Search over biaxial strain in the (10-10) plane for a target volume per atom in Li2MgPb (P6_3/mmc)

At which biaxial strain in the (10-10) plane does the volume per atom of Li2MgPb (P6_3/mmc) come to 22.9 Å³, within 0.1 Å³? This is determined by calculations with PBEsol in VASP 6.6.1. Runs can only be made at the following settings: -2.4, -1.2, 0, +1.2 and +2.4 %.

The first run, at 0 %, gives 22.1 Å³. Status: the value is too low. It is known that stretching a crystal usually gives it more volume. Setting +2.4 % lies on the side this indicates, and its result is 22.9 Å³. This is within tolerance of the target, and the search ends.